Which of 8 crystals of space group Cmmm attains a band gap of 1.58 eV, within a tolerance of 0.10 eV? Candidates are calculated in turn, at the SCAN level in GPAW. The calculations start from structures that had been relaxed with PBE.

The candidates, together with their mean atomic mass, already known, are set out below.

```
candidate  mean atomic mass (u)
ScTaO4                    48.32
HfTiO4                    48.39
YFe2ReSi2                 73.83
YTaO4                     55.64
TaAsO4                    53.31
LaTaO4                    63.98
TiMo                      71.91
YRh2ReSi2                 89.52
```

The choice is guided by earlier results for crystals of space group Cmmm, in which the band gap is mostly smaller where the mean atomic mass is higher.

The calculation for LaTaO4, the first candidate, yields 2.71 eV. The next candidate, YFe2ReSi2, has a higher mean atomic mass, namely 73.83 u, since the last result was too high. Its value is 0.00 eV. A straight line through the last two results puts the target at a mean atomic mass of about 68.09 u. Of the remaining candidates, TiMo comes nearest (71.91 u), and it gives 0.00 eV. No crystal meeting the target of 1.58 eV was found. On the basis of the results and of the rule by which candidates were chosen, its mean atomic mass ought to lie between 63.98 u and 71.91 u. None of the untried candidates falls there, and the closest result, that of LaTaO4, was 2.71 eV.